# Mean nearest-neighbour distance of Al2AsP (R3m) tuned by pressure

The question was at which pressure the mean nearest-neighbour distance of Al2AsP (R3m) came to 2.356 Å, within 0.003 Å. This was answered by PBEsol calculations in VASP. Only the settings 0, 2, 4 and 8 GPa were available for runs.

The first run, at 0 GPa, gave 2.393 Å.

Since the value was too high and pressure usually brings the atoms closer together, the setting was moved to 4 GPa. That run gave 2.357 Å. The result lay within the tolerance, so the search stopped there.